Our question is at what biaxial strain in the (110) plane the mean nearest-neighbour distance of LiNiO2 (P4/mmm) reaches 1.8814 Å, allowing a tolerance of 0.0020 Å. To answer it, we run calculations with PBEsol in VASP. Only -0.75, 0, +0.75 and +1.5 % are available as settings for the runs, and any answer must be chosen from among them.

We begin with a first run at +1.5 %, which gives 1.9251 Å. With a value that is too high, we can use what physics tells us to pick the next setting. In this case stretching a crystal usually moves its atoms apart, which points toward +0.75 %, and that setting gives 1.9109 Å. If we draw a straight line through the two most recent results, it meets the target near -0.81 %. We therefore run at -0.75 %, the closest available setting, and get 1.8825 Å. This is close enough to 1.8814 Å to count as a match, so no further runs are needed. In total we made three runs.